Calculations with r2SCAN in VASP were used to establish the biaxial strain in the (001) plane at which Al7Cu2Ru5 (P4/mmm) attained a density of 7.24 g/cm³, with a tolerance of 0.01 g/cm³. The grid of settings comprised 0, +0.8, +1.6 and +2.4 % only.

Starting at 0 %, we obtained 7.39 g/cm³. The result was too high. It is known that stretching a crystal usually lowers its density. The search therefore moved to +1.6 %, and this run gave 7.24 g/cm³. The value was within the tolerance, and the search was complete after two runs.